Screening of crystals that contain sodium for a target band gap

Calculations with PBE in CP2K 2026.2 were run one candidate at a time to find which of 11 crystals that contain sodium gives a band gap of 0.51 eV within 0.10 eV. The mean atomic mass was known for each candidate in advance:

| candidate | structure | mean atomic mass (u) |
|---|---|---|
| NaLi2H3 | P-3m1 | 6.65 |
| Na5LiS6 | Amm2 | 26.19 |
| Na2Ag2BrCl3 | Pmm2 | 56.00 |
| Na3NbH6O7 | R3 | 16.47 |
| NaSb | P2_1/c | 72.38 |
| Na7W | Pm-3 | 43.10 |
| Na3ScI6 | Fm-3m | 87.53 |
| NaLuC4 | Cm | 41.00 |
| KNaPdH4 | I-4m2 | 24.65 |
| NaLi6BiO6 | R-3m | 26.40 |
| Na2TaNbO6 | P4/m | 41.58 |

The candidates were ordered using a trend found in earlier results for crystals that contain sodium: those with a higher mean atomic mass mostly had a smaller band gap. Run one was done for NaLuC4 and gave 2.38 eV. The value was above the target. NaSb followed, with a higher mean atomic mass of 72.38 u, and yielded 0.35 eV. Since the value fell short of the target, Na2Ag2BrCl3 was chosen for its lower mean atomic mass of 56.00 u. The result was 2.15 eV. The search was closed after three runs with no crystal found. The guiding rule and the results placed the required mean atomic mass between 56.00 u and 72.38 u. No remaining candidate had a mean atomic mass in that interval. The nearest value recorded was 0.35 eV, for NaSb.